For SiGeSn2 (C2/m), the biaxial strain in the (100) plane is varied until the volume per atom is within 0.10 Å³ of 29.99 Å³. All runs use PBE in Quantum ESPRESSO. The permitted settings are 0, +1.5, +3 and +4.5 %. No other values can be requested.

Starting value: 28.64 Å³ at 0 %. +1.5 % is chosen next. The value so far is too low, and stretching a crystal usually gives it more volume. The run with +1.5 % gives 29.33 Å³. A linear estimate based on the last two runs gives +2.9 %. The closest available setting is +3 %. It yields 30.01 Å³. This value meets the target within the tolerance, and the search is finished after three runs.